The aim is to identify, among 8 crystals with the chalcopyrite structure, one with a band gap of 1.4 eV within 0.1 eV, and to this end the candidates are calculated one at a time with PBE in the unnamed code. Previous calculations supply the shortest interatomic distance of all candidates considered here, which are listed in the following table.

```
candidate	shortest distance (Å)
GaCuSe2	2.430
ZnSiP2	2.272
AgInTe2	2.813
CdSiP2	2.273
CuInS2	2.328
ZnSnP2	2.400
CdGeAs2	2.484
ZnGeP2	2.360
```

For crystals with the chalcopyrite structure, earlier results indicate that a larger shortest interatomic distance mostly comes with a smaller band gap. This relation is used to direct the search. Starting with CdGeAs2, the calculation gives a band gap of 0.1 eV. Because the value is below the target, ZnSiP2 is tried next, since its shortest interatomic distance of 2.272 Å is smaller. It returns 1.4 eV. This crystal thus meets the target of 1.4 eV, which concludes the search.